The question is which of 9 crystals of the CsCl type has a transverse speed of sound of 1.3 km/s, within 0.1 km/s. The transverse speed of sound is calculated with LDA in SIESTA 5.4.2, one candidate at a time. Earlier calculations supply the volume per atom of the candidates, which the table below collects.

| candidate | volume per atom (Å³) |
|---|---|
| YZn | 20.6 |
| AuSn | 20.6 |
| LiPb | 21.0 |
| NiSn | 15.2 |
| MgAg | 17.1 |
| ZnRh | 12.8 |
| VMn | 11.2 |
| ZnIr | 13.1 |
| GaPd | 14.1 |

In crystals of the CsCl type, as earlier results show, the transverse speed of sound mostly falls as the volume per atom rises, being lower where the volume per atom is larger, and the choice follows this.

For YZn, the first candidate, the transverse speed of sound comes out as 2.2 km/s.

Too high. Moving to a larger volume per atom, the next candidate is LiPb (21.0 Å³), which gives 1.4 km/s.

This crystal is therefore the one sought, found after two runs.